**Determination of the biaxial strain in the (001) plane at which MgZn2 (cubic Laves) attains a target mean nearest-neighbour distance**

For MgZn2 (cubic Laves), the biaxial strain in the (001) plane giving a mean nearest-neighbour distance of 2.65 Å, with a tolerance of 0.01 Å, was searched for. The calculations were carried out at the r2SCAN level using GPAW 26.7.0. The accessible settings are restricted to -3, -2, -1 and 0 %, and no runs are possible at any other value.

A first calculation was made at 0 %, yielding 2.72 Å. A value that is too high has been obtained up to this point. Since stretching a crystal usually moves its atoms apart, the setting −2 % is selected next, and the result is 2.67 Å. According to a straight line through the last two runs, the target lies at about −2.8 %. The closest setting available, −3 %, gave 2.65 Å. The target of 2.65 Å is thus met within the tolerance, and the search is ended after three runs.